**Finding the biaxial strain in the (001) plane that gives Al2GaInAs3P (Pm) a wanted volume per atom**

Here we search for the biaxial strain in the (001) plane that gives Al2GaInAs3P (Pm) a volume per atom of 23.851 Å³, within 0.020 Å³, using PBEsol in VASP 6.6.1. Only the settings 0, +0.5, +1 and +1.5 % are available for runs.

Start with 0 %: the result is 23.372 Å³. The value is too low. Since stretching a crystal usually gives it more volume, the next setting to try is +0.5 %, which gives 23.531 Å³. A straight line through the last two runs reaches the target at about +1.51 %. The nearest available setting is +1.5 %, which gives 23.862 Å³. That is close enough to the target of 23.851 Å³, and we are done after three runs.